For Pd (fcc), a bulk modulus of 169 GPa is wanted, within 2 GPa. The share of Pd replaced by Au that gives it is found from r2SCAN calculations in VASP. No settings other than 0, 25, 50, 75 and 100 % can be used for the runs.

A first run at 0 % gives 188 GPa.

Too high a value was returned by the first run. That run had been made at an extreme setting. For this reason the remaining candidates all lie on one side, and 25 % is taken next. The result is 178 GPa.

The last two runs are joined by a straight line. It meets the target at about 48 %. At 50 %, the nearest setting, 170 GPa is found.

This is within the tolerance, and the search ends.